At which pressure does TiAl (P4/mmm) have a basal-plane Drude plasma energy of 5.28 eV, within 0.01 eV? This is determined with r2SCAN calculations in the unnamed code. Permitted settings for the runs are 0, 2, 4, 6 and 8 GPa. Intermediate values are not available.

A first calculation at 0 GPa yields 5.17 eV.

The opening run at the end of the available range fell short of the target. With one side excluded, 4 GPa is tried next. It gives 5.28 eV. With this result inside the tolerance, the search ends. It took two runs.